Which biaxial strain in the (001) plane yields a strain normal to the plane of 2.0 % (within 0.2 %) for V3C2F (P-4m2)? We answer with PBE calculations in VASP. Only -2.4, -1.2, +1.2 and +2.4 % are available as settings for the runs.

The search begins at +2.4 %, which gives −1.7 %. We know that a crystal that is stretched in a plane usually gets thinner across it. With the current value too low, this points to +1.2 %, which yields −0.9 %. The last two runs, joined by a straight line, reach the target near −3.2 %. The run at −2.4 %, the nearest setting, returns 1.9 %. With this run the target 2.0 % is met within the tolerance. The search is complete after three runs.